## Searching antimony-doped crystals that contain germanium for a wanted change in volume per atom

We have 11 antimony-doped crystals that contain germanium. We want one with a change in volume per atom of 1.279 %, give or take 0.060 %. Each candidate is calculated separately with HSE06 in the unnamed code.

First, the known values. Earlier calculations give each candidate's distance to the site's neighbours, as listed here.

| candidate | crystal structure | defect | mean distance to neighbours (Å) |
|---|---|---|---|
| Ti6SiGe2 | P-62m | Sb-doped, cell of 54 atoms | 2.674 |
| La2MgGeO6 | R-3 | Sb-doped, cell of 70 atoms | 2.071 |
| CdAg2GeTe4 | I-42m | Sb-doped, cell of 32 atoms | 2.850 |
| GeSn2Te4 | P-1 | Sb-doped, cell of 35 atoms | 3.060 |
| ZnCu2GeSe4 | I-42m | Sb-doped, cell of 32 atoms | 2.568 |
| Mo3Ge | Pm-3n | Sb-doped, cell of 32 atoms | 2.806 |
| HfCo4Ge6 | I-42m | Sb-doped, cell of 33 atoms | 2.400 |
| BeCu2GeSe4 | I-42m | Sb-doped, cell of 32 atoms | 2.524 |
| Zr3Ti3SiGe2 | P-62m | Sb-doped, cell of 54 atoms | 2.870 |
| CaAu2Ge2 | I4/mmm | Sb-doped, cell of 25 atoms | 2.806 |
| Cu2GeSe3 | Imm2 | Sb-doped, cell of 30 atoms | 2.530 |

We can lean on earlier results for antimony-doped crystals that contain germanium. In those, the change in volume per atom is mostly smaller where the distance to the site's neighbours is larger. So we pick candidates with that in mind.

We start with Sb-doped GeSn2Te4. The result is 0.384 %. Below target. We go to Sb-doped Ti6SiGe2, with its smaller distance to the site's neighbours of 2.674 Å, and get 1.175 %. A linear estimate from the last two points says the distance to the site's neighbours should be about 2.623 Å. The closest remaining candidate is Sb-doped ZnCu2GeSe4, with 2.568 Å. Its result is 1.328 %. This meets 1.279 % within the tolerance. So the search has found its crystal.